Which of the films with (100) faces has the ionisation energy we want?

Calculations with PBE in VASP are made one candidate at a time, to find which of 11 films with (100) faces has an ionisation energy of 5.0 eV, within 0.1 eV. Each candidate's band gap has been calculated before, and the values are listed below.

| candidate | crystal structure | film | band gap (eV) |
|---|---|---|---|
| NaZnSb(100) | – | 9 Å, Zn at the surface | 0.15 |
| LaLuO3(100) | P2_1/m | 11.9 Å | 3.29 |
| YScO3(100) | Pnma | 5.7 Å | 3.11 |
| Nb2S5(100) | C2 | 19.5 Å | 0.66 |
| SiO2(100) | P4_32_12 | 10.2 Å | 2.21 |
| Rb2SnO2(100) | P2_12_12_1 | 8.8 Å | 1.75 |
| CuAsS(100) | Pnma | 5.7 Å | 0.19 |
| TiO2(100) | Pbcn | 6.9 Å | 2.50 |
| LiLaTiO4(100) | P4/nmm | 5.6 Å | 1.87 |
| SnPb4Te4Se(100) | Imm2 | 4.6 Å | 0.94 |
| MgZn2SeS2(100) | I-4m2 | 4.0 Å | 2.66 |

A useful pattern holds for films with (100) faces in earlier results: a larger band gap mostly comes with a higher ionisation energy.

To begin, SiO2(100) is calculated. Its ionisation energy is 7.1 eV. Above the target, then. Next in line is Nb2S5(100), chosen for its smaller band gap of 0.66 eV, and it gives 6.3 eV. Since the value is above the target, NaZnSb(100) follows, its band gap of 0.15 eV being smaller. It returns 3.5 eV. By a linear estimate from the last two results, the target lies near a band gap of 0.42 eV. The closest remaining candidate is CuAsS(100), at 0.19 eV, which yields 4.5 eV. In the end, no crystal turned up. Between 0.19 eV and 0.66 eV is where the band gap of the sought crystal ought to fall, according to both the rule behind the search and the values obtained so far, but every candidate not yet tried lies outside that band. The best near miss was CuAsS(100), at 4.5 eV.